## Finding the biaxial strain in the (0001) plane that gives Cs2TiF6 (P-3m1) the wanted density

Task: find the biaxial strain in the (0001) plane at which the density of Cs2TiF6 (P-3m1) reaches 4.410 g/cm³, within 0.007 g/cm³. Each trial is a WC calculation in SIESTA 5.4.2. Keep in mind that calculations are possible at -1.5, -0.75, 0, +0.75 and +1.5 % only.

The first run, at +0.75 %, gives 4.350 g/cm³. So far the result is too low, and it is known that stretching a crystal usually lowers its density. The search therefore continues with 0 % and obtains 4.388 g/cm³.

Drawing a straight line through the last two results gives an estimate of about −0.43 %. We run at −0.75 %, the nearest available setting, and get 4.415 g/cm³. With this, the result is within the tolerance and we stop after three runs.